Our goal here is a density of 6.29 g/cm³ for TlCl (rock salt), within 0.01 g/cm³. We vary the biaxial strain in the (110) plane and calculate each setting with PBEsol in SIESTA 5.4.2. The runs are limited to -2, -1, 0, +1 and +2 %, and nothing in between.

We begin with +1 %, which gives 6.33 g/cm³.
Right now we are too high. Here the physics helps: stretching a crystal usually lowers its density. That points us to +2 %, which gives 6.27 g/cm³.
The results for the neighbouring settings +1 % and +2 % straddle 6.29 g/cm³, but neither comes within the tolerance. +2 % is the closer of the two and gives 6.27 g/cm³. Joining the two results with a straight line, we reach 6.29 g/cm³ at about +1.7 %.